Finding the pressure at which SiO2 (Cc) reaches a given lattice parameter b

This search looked for the pressure that brought the lattice parameter b of SiO2 (Cc) to 7.7795 Å, with a tolerance of 0.0500 Å, using PET-OMAD-S in UPET. Runs were possible only at the following settings: 0, 3, 6 and 9 GPa.

A first calculation was made at 0 GPa. The result was 8.7237 Å. The run left the value too high. As pressure usually shortens the lattice parameters, the setting was moved to 6 GPa, and the result was 7.9467 Å. Continuing in the same direction, the next run was made at 9 GPa. The result was 7.7773 Å. This met the target: at 9 GPa the value was 7.7773 Å, after three runs in total. By interpolation, 7.7795 Å exactly would lie at about 8.96 GPa.